# Which of the crystals that contain zinc has the wanted elastic constant C12

We want to find, among 13 crystals that contain zinc, a crystal whose elastic constant C12 is 28.00 GPa, allowing 2.00 GPa. The elastic constant C12 is calculated for one candidate after another with PET-MAD-S 1.6 in UPET 0.3.1. Before choosing, we list the volume per atom of each candidate, which earlier calculations have already provided.

| candidate | structure | volume per atom (Å³) |
|---|---|---|
| MgZn4Cd3Se8 | P3m1 | 25.386 |
| ZrZnN2 | P3m1 | 12.236 |
| Zn6Sb3As | R-3m | 23.452 |
| HgZnTe2 | R3m | 31.900 |
| Zn2AsI | P3m1 | 27.588 |
| ZnCd2Se3 | I-4m2 | 26.673 |
| ZnCdC2N4 | R-3m | 11.808 |
| Zn5CdTe5S | P3m1 | 28.015 |
| ZnPbSeS | R3m | 28.303 |
| Zn6AsP3 | R-3m | 18.460 |
| La4ZnHgSe8 | I-4 | 32.178 |
| ZnHgTeSe | P3m1 | 29.017 |
| Zn5Cd2S7 | R3m | 21.142 |

For crystals that contain zinc, earlier results suggest that where the volume per atom is larger, the elastic constant C12 is mostly lower. That points us toward the next candidate. Our first choice is Zn6AsP3. The result is 54.97 GPa. Since the value is too high, we pick a candidate with a larger volume per atom. That is MgZn4Cd3Se8, at 25.386 Å³, which yields 38.82 GPa. From a linear estimate based on the last two results, the target lies at a volume per atom of about 30.026 Å³. The nearest remaining candidate, ZnHgTeSe with 29.017 Å³, gives 35.73 GPa. We are above the target, so we move to a larger volume per atom and take HgZnTe2 (31.900 Å³). The result is 29.26 GPa. This crystal satisfies the requirement, and we can stop after four runs.